We ask at which share of Sn replaced by Si the mean nearest-neighbour distance of Ge11Sn5 (Pm) reaches 2.474 Å, within 0.006 Å, and answer this with r2SCAN calculations in GPAW. Calculations are available only at the following settings: 0, 40, 60, 80 and 100 %.

A first calculation at 60 % gives a value of 2.454 Å.
The value lies below the target. Since one run alone cannot show the direction, we try 40 % next and obtain 2.472 Å.
The value falls within the tolerance, and the search stops here, having used two runs.